### The pressure at which Li3BiS3 (R3c) reaches a chosen band gap

The question is which pressure gives Li3BiS3 (R3c) a band gap of 1.99 eV, to within 0.04 eV, and it is answered by PW91 calculations in PySCF. The crystal structures had been relaxed beforehand with a different method, PBEsol. Calculations are available only at 0, 5, 10, 15 and 20 GPa, so the answer has to be chosen from among these settings.

At 0 GPa, the first run gives a value of 2.54 eV. We started at one end of the available settings, and the value there is too high. Only the settings on the opposite side can help, so the next run uses 5 GPa and yields 2.12 eV. This moved towards the target but fell short, so we go further, to 10 GPa, and obtain 1.90 eV. Since no further setting lies between 5 GPa and 10 GPa, and neither of their results is within the tolerance of the target, no setting satisfies the condition. The closest is 10 GPa, which gives 1.90 eV. Linear interpolation between the two results suggests that 1.99 eV would be met at about 8.0 GPa.